Goal: find the share of Ga replaced by In at which the lattice parameter b of AlGa2Sb2As (Cm) reaches 4.49 Å, within 0.01 Å. Calculated with PBE in CP2K. Settings are limited to 0, 25, 50, 75 and 100 %. Other values cannot be run.

At 0 % the value is 4.29 Å. The value from the first run was too low. That run was already at an end of the available settings. So the search moves to the one side left. Next is 50 %, with 4.40 Å. By a straight line through the last two points, the target lies at about 91 %. The run at 100 %, the closest setting available, gives 4.49 Å. This is within the tolerance of the target. The search ends.